## Finding the thickness of a film with (11-20) faces that gives GaAlAs2 (R3m) a chosen ionisation energy

For GaAlAs2 (R3m), the question is at which thickness of a film with (11-20) faces the ionisation energy reaches 4.89 eV, within 0.01 eV. Calculations with BLYP in SIESTA answer it one run at a time. Before these calculations, each structure was relaxed with another method, r2SCAN. It helps to keep in mind that the calculations cover just 4, 6, 8 and 10 Å, and nothing beyond these settings.

We begin at 8 Å, which gives 4.86 eV. Since the result lies below the target and one run says nothing about the trend, a second run follows at 4 Å. The result is 5.09 eV. The target lies between the results at 4 Å and 8 Å, so the next run is at 6 Å, between the two. It gives 4.89 eV. With this, the target of 4.89 eV is met within the tolerance, and no further runs are needed.

For reference, all the runs mentioned so far are collected here in the order they were made.

| thickness (Å) | ionisation energy (eV) |
|---|---|
| 8 | 4.86 |
| 4 | 5.09 |
| 6 | 4.89 |